Which biaxial strain in the (001) plane brings Sr3Ti2SnO9 (P4/mmm) to the target density?

The aim is to find the biaxial strain in the (001) plane at which Sr3Ti2SnO9 (P4/mmm) reaches a density of 5.280 g/cm³, to within 0.010 g/cm³. We use rigid-ion Morse calculations, run in LAMMPS. We can only run the calculation at 0, +1.5, +3 and +4.5 %.

At 0 %, the first run gives 5.481 g/cm³. So far the result is too high. We know that stretching a crystal usually lowers its density, and that points the search toward +3 %. The run with +3 % gave 5.283 g/cm³. That falls within the tolerance, which finishes the search after two runs.